Goal: a band gap of 1.026 eV, within 0.070 eV, among 14 crystals that contain nitrogen. The band gap comes from LDA calculations in GPAW, one candidate at a time. The following table shows the mean nearest-neighbour distance of the candidates, as obtained in earlier calculations.

| candidate | structure | mean nearest-neighbour distance (Å) |
|---|---|---|
| ScAlN2 | R-3m | 2.0929 |
| Au4BrN | P-43m | 2.0558 |
| Mg2SiSnN4 | I-4 | 1.8712 |
| Au3N | ReO3 type | 2.1163 |
| RbInCuN2 | P-4m2 | 2.2895 |
| HfMoN2 | P-3m1 | 2.1867 |
| Al2GaInN4 | Pm | 1.9132 |
| Hf3TiN4 | P4/mmm | 2.1590 |
| B3PN2 | R32 | 1.5202 |
| Zr2TiN3 | I4/mmm | 2.1543 |
| Al3P3N8 | P-6 | 1.6557 |
| B2PN | Cm | 1.6805 |
| TaWN | P4/nmm | 2.1504 |
| TiTaCN | Pmm2 | 2.1730 |

For crystals that contain nitrogen, earlier results suggest that a larger mean nearest-neighbour distance mostly goes with a smaller band gap, and the choice of candidates follows this. I start with TaWN, which gives 0.000 eV. Since the value is too low, a smaller mean nearest-neighbour distance is needed. Mg2SiSnN4 has 1.8712 Å and gives 2.331 eV. A straight line through the last two results puts the target at a mean nearest-neighbour distance of about 2.0275 Å. Of those left, Au4BrN comes nearest (2.0558 Å). It gives 1.022 eV. So this is the crystal that fits the target of 1.026 eV. The search ends after three runs.